Our aim is a crystal with a band gap of 1.0 eV, within 0.1 eV, among 11 films that contain gallium. We calculate candidates one after the other with PBEsol in VASP.

The table shows the mean nearest-neighbour distance of every candidate, taken from earlier calculations.

```
candidate         crystal structure                     film  mean nearest-neighbour distance (Å)
AlGaIn3P5(010)                 Imm2                    6.0 Å                                 2.43
Ga2Pb3Bi5(110)                    –  12 Å, Ga at the surface                                 3.27
GaIn2Sb2As(010)                Imm2                   19.9 Å                                 2.62
LaGaSb2(110)                 C222_1                    8.5 Å                                 2.85
AlGaS3(100)                    C2/m                   15.1 Å                                 2.29
Ga2InSb3(100)                 I-4m2                    6.6 Å                                 2.69
AlGa2P3(11-20)                 P3m1                    7.7 Å                                 2.33
Ti2GaSeS2(100)                   C2                   10.6 Å                                 2.42
AlGaInSb3(010)                   Cm                   19.9 Å                                 2.68
Ga3AsP2(100)                 Cmc2_1                   11.6 Å                                 2.34
Al3Ga2As3P2(100)               Imm2                    4.0 Å                                 2.35
```

For films that contain gallium, earlier results show that the band gap mostly falls as the mean nearest-neighbour distance rises, with a larger mean nearest-neighbour distance giving a smaller band gap. This steers the search.

The first candidate is Ga2InSb3(100), and its band gap comes out at 0.0 eV. We are below the target and move to a smaller mean nearest-neighbour distance: AlGaS3(100), at 2.29 Å, yields 1.0 eV. The result identifies this crystal as the one sought, which completes the search.